The task is to pick, from 11 crystals of the WC type, the one whose minimum optical phonon frequency is 272.71 cm⁻¹ within 20.00 cm⁻¹. We work through the candidates one by one, using PET-MAD-S 1.6 in UPET 0.3.1.

Earlier calculations give the mean nearest-neighbour distance for every candidate, as shown in the following table.

```
candidate	mean nearest-neighbour distance (Å)
VN	2.0576
CrN	2.0202
AgSb	2.9810
NbAs	2.6301
MgRu	2.7312
ZrAl	2.9747
TaC	2.2700
MoP	2.4551
CdPb	3.3285
WC	2.2086
TaP	2.5292
```

Among crystals of the WC type, earlier results show that the minimum optical phonon frequency is mostly lower when the mean nearest-neighbour distance is larger. This guides our choice of candidate.

Starting with MgRu, we get a minimum optical phonon frequency of 149.04 cm⁻¹. The result is below the target. Following the rule of thumb, we move to a smaller mean nearest-neighbour distance and choose MoP (2.4551 Å), which gives 342.44 cm⁻¹. From a linear estimate through the last two points, the target lay near a mean nearest-neighbour distance of 2.5546 Å. The nearest candidate left was TaP, with 2.5292 Å. Its result was 345.32 cm⁻¹. The rule of thumb did not hold for TaP, whose result moved away from the target. Other things besides the mean nearest-neighbour distance play a role, so the search goes on. To bring the value down toward the target, we try NbAs, with a larger mean nearest-neighbour distance of 2.6301 Å. The result is 262.74 cm⁻¹. The search ends with NbAs, at 262.74 cm⁻¹. That meets the target, and it needed four runs.